Calculations with rSCAN in GPAW 26.7.0 determine the pressure at which SiS2 (I-42d) has an effective electron mass of 0.51 mₑ, to within 0.01 mₑ. Runs are available only at 0, 1.5, 3 and 6 GPa.

Starting at 3 GPa, the calculation gives 0.44 mₑ. The value is too low, and one run does not show the direction. A second run at 0 GPa gives 0.51 mₑ. This is within tolerance. The search ends.